Search for a target Debye temperature among crystals that contain selenium

This section looks for a Debye temperature of 300.6 K, to within 6.0 K, among 12 crystals that contain selenium. The Debye temperature of each candidate is computed separately with MACE-MPA-0 in MACE 0.3.16. The table below gives the known mean atomic mass of every candidate.

```
candidate      structure  mean atomic mass (u)
Co3Se4             Fd-3m                  70.4
Mg7ZnSe8            Cmmm                  54.2
Mg6TeSe3S2            Pm                  47.9
Mg8Hg4TeSe4S7       P3m1                  69.4
GaSbSe3               Cc                  85.7
Zn2SeS             P-4m2                  60.4
ZnHg3Se2S2            Cm                 111.2
Ge2TeSe           P4/mmm                  88.0
CdPb2Se3           P-3m1                 127.3
MgZn3Se4            Pmm2                  67.0
CdSnTeSe             R3m                 109.4
MnZnSe2            P-6m2                  69.6
```

Earlier results for crystals that contain selenium show that those with a higher mean atomic mass mostly have a lower Debye temperature. This trend guides the choice of candidates.

1. The first candidate is ZnHg3Se2S2, with a Debye temperature of 168.5 K.
2. This is too low, so a crystal with a lower mean atomic mass is next: Zn2SeS, with a mean atomic mass of 60.4 u. It gives 296.2 K.

This crystal meets the target of 300.6 K within the tolerance, and the search stops.